Which of 14 crystals that contain boron has a transverse speed of sound of 7.706 km/s, within 0.200 km/s? We calculate the transverse speed of sound for one candidate at a time with PET-OMat-S in UPET 0.3.1. We already know the mean atomic mass of each candidate, collected in the table below.

```
candidate         mean atomic mass (u)
ScNi3B2 (P6/mmm)                    40
AlB2AsP2 (I-4m2)                    31
B4PN3 (Cm)                          15
GaBPN (P3m1)                        31
Zr2MnMoB8 (Pmmm)                    35
CoNiB2 (P4/mmm)                     35
Al2GaBN4 (I-42m)                    24
TiB (I4_1/amd)                      29
Al3GaB2N6 (P31m)                    21
ScGaB2O6 (R-3)                      23
Mn4BC (Pbcm)                        40
Al3BSbP3 (P3m1)                     38
BaSiBH (P3m1)                       44
B3P2N (Imm2)                        18
```

Among crystals that contain boron, earlier results indicate that the mean atomic mass and the transverse speed of sound tend to move in opposite directions. This is used to guide the choice. The first candidate is Al3GaB2N6, with a transverse speed of sound of 5.930 km/s. With the result below the target, we try B4PN3, whose mean atomic mass of 15 u is lower. Its result is 8.444 km/s. A straight line through the last two results puts the target at a mean atomic mass of about 17 u. Of the remaining candidates, B3P2N (18 u) comes closest, and it gives 7.669 km/s. This is the crystal we were looking for, so the search stops here.